At which biaxial strain in the (001) plane does the strain normal to the plane of In2SeS (Pm) come to 1.07 %, within 0.20 %? Calculations with PBE+D3(BJ) in VASP answer the question. Runs exist only at the following settings: -2.4, -1.2, +1.2 and +2.4 %.

Starting at +1.2 %, the calculation gives -0.94 %. The current value is too low, and a crystal that is stretched in a plane usually gets thinner across it. The search therefore continues with -2.4 %, where it finds 1.81 %. Drawing a straight line through the last two results, we expect the target at about -1.4 %. The run at -1.2 %, the nearest option, yields 0.99 %. The target, 1.07 %, is reached within the tolerance, and the search stops.